At which share of Co replaced by Pd does the lattice parameter a of TaCo2Mo (Cmmm) come to 5.3517 Å, within 0.0010 Å? Calculations with PBEsol, run in VASP 6.6.1, are used to answer this. Runs are restricted to the settings 0, 6.25, 12.5 and 25 %.

The first run is made at 25 %. Result: 5.3611 Å. The result from the first run, made at one end of the settings, is too high. The search is thus confined to one side, and 6.25 % follows. The value obtained is 5.3538 Å. The last two runs, joined by a straight line, point to about 0.9 %. At 0 %, the nearest available, 5.3480 Å is obtained. 0 % and 6.25 % are neighbouring settings. The target of 5.3517 Å lies between their results, but neither is within the tolerance. The closest is 6.25 %, with 5.3538 Å. Linear interpolation between the two results puts the target at about 4.0 %.